**Looking through crystals of the CsCl type that contain nickel for a wanted density of states near the Fermi level**

Search over 8 crystals of the CsCl type that contain nickel for a density of states near the Fermi level of 0.43 states/eV per atom, to within 0.01 states/eV per atom. Calculations: SCAN in VASP 6.6.1, one crystal at a time. Known mean atomic mass for all candidates:

```
candidate,mean atomic mass (u)
NiGe,65.7
NiPt,126.9
GaNi,64.2
ScNi,51.8
AlNi,42.8
NiSn,88.7
MnNi,56.8
BeNi,33.9
```

Past results for crystals of the CsCl type that contain nickel: where the mean atomic mass is higher, the density of states near the Fermi level is mostly higher too. Choosing candidates on that basis. Started with GaNi. Its density of states near the Fermi level comes out at 0.41 states/eV per atom. The value is too low, so the next pick has a higher mean atomic mass. NiGe, with 65.7 u, gives 0.43 states/eV per atom. This is the crystal sought (target 0.43 states/eV per atom). Search stopped after two runs.